For SiGe2Sn (R3m), I searched for the biaxial strain in the (0001) plane that gives a volume per atom of 26.14 Å³ within 0.08 Å³, using SevenNet-l3i5 in SevenNet. The setting can only take the values -3, -1.5, 0, +1.5 and +3 %.

I began at 0 % and got 25.27 Å³. The last value is too low, and stretching a crystal usually gives it more volume. The next setting is therefore +1.5 %, with a result of 25.68 Å³. The last two runs, joined by a straight line, reach the target at roughly +3.2 %. At +3 %, the nearest possible setting, the result is 26.10 Å³. That is within the tolerance of the target, so the search stops here after three runs.

For reference, here are the runs in the sequence they were done.

```
strain (%)  volume per atom (Å³)
0                          25.27
1.5                        25.68
3                          26.10
```